Ionisation energy as a selection criterion for films with (001) faces

Which of 11 films with (001) faces has an ionisation energy of 4.951 eV, within 0.100 eV? The ionisation energy is calculated with PBEsol in GPAW 26.7.0, one candidate at a time.

Values of band gap, known from earlier calculations, are as follows for each candidate.

| candidate | crystal structure | film | band gap (eV) |
|---|---|---|---|
| SrH2(001) | – | 14 Å, H at the surface | 2.88 |
| BaSeS3(001) | P2_1/m | 6.8 Å | 1.22 |
| SnSO(001) | P2_13 | 11.5 Å | 1.00 |
| HfGeO4(001) | P2/c | 7.4 Å | 2.61 |
| Ta2NbN5(001) | – | 10 Å, Nb at the surface | 1.17 |
| NaBH4(001) | P4_2/nmc | 8.7 Å | 5.80 |
| In2O3(001) | C2/c | 7.9 Å | 1.42 |
| CaF2(001) | Pnma | 7.0 Å | 6.84 |
| TaNO(001) | C2/m | 6.4 Å | 1.87 |
| Ti2SeO3(001) | – | 9 Å, Se at the surface | 1.64 |
| BaBr2(001) | Pnma | 4.9 Å | 4.99 |

The choice is guided by a trend seen in earlier results for films with (001) faces: where the band gap is larger, the ionisation energy is mostly higher.

First, HfGeO4(001) is calculated, with an ionisation energy of 5.774 eV. The result is above the target. The next candidate should have a smaller band gap, and Ta2NbN5(001) (band gap 1.17 eV) gives 4.644 eV. Linear estimate from the last two results: the target should lie at a band gap near 1.56 eV. The closest remaining candidate is Ti2SeO3(001), with 1.64 eV. Its result is 6.664 eV. A linear estimate places the target near a band gap of 1.24 eV. The next candidate is BaSeS3(001) (1.22 eV), the closest of those remaining, with a result of 4.955 eV. The search ends here after four runs: this crystal meets the target.